Aim: the share of Sn replaced by Si that brings the maximum zone-centre vibration frequency of MgSnN2 (P3m1) to 938.0 cm⁻¹, within 20.0 cm⁻¹. Method: PBE in VASP. The set of settings I can compute is fixed to 0, 33.3, 66.7 and 100 %, and no other setting can be checked.

I begin with a run at 100 % and obtain 1024.5 cm⁻¹.

I began at the extreme setting of the range. That result was above the target, which leaves only the settings on one side. With 33.3 % I get 935.2 cm⁻¹.

The result lies within the tolerance. I end the search after two runs.

Interpolated between the runs, the value of exactly 938.0 cm⁻¹ lies at about 35.4 %.